This section determines which biaxial strain in the (001) plane brings the strain normal to the plane of AgAuF4 (I4/mcm) to -1.099 % within 0.200 %, using PET-OMat-S+D3(BJ) in UPET. Calculations are available only at -2, -1, +1 and +2 %.

Beginning at -1 %, the calculation returns 1.019 %. So far the value is too high. It is known that a crystal that is stretched in a plane usually gets thinner across it. The next run accordingly used +1 % and obtained -1.051 %. This lies within the tolerance, and the search ends after two runs.